Calculations with VASP at the PBE level are employed to determine the biaxial strain in the (10-10) plane at which the density of GaInAs2 (P3m1) equals 5.226 g/cm³ within 0.010 g/cm³. In practice this question can only be addressed at -3, -2, -1 and 0 %, since these are the only settings at which runs are possible.

At -2 %, the initial calculation yields 5.343 g/cm³. The result so far was too high, and since stretching a crystal usually lowers its density, the next run used 0 %, which gave 5.200 g/cm³.

Since the results at -2 % and 0 % bracket the target, -1 %, lying between them, is tried next and yields 5.271 g/cm³. The search ended without a suitable setting. The target of 5.226 g/cm³ lies between the results for -1 % and 0 %, which are neighbours among the available settings, but neither falls within the tolerance. The closer of the two is 0 %, with 5.200 g/cm³, and a straight line between the two results reaches the target at about -0.4 %.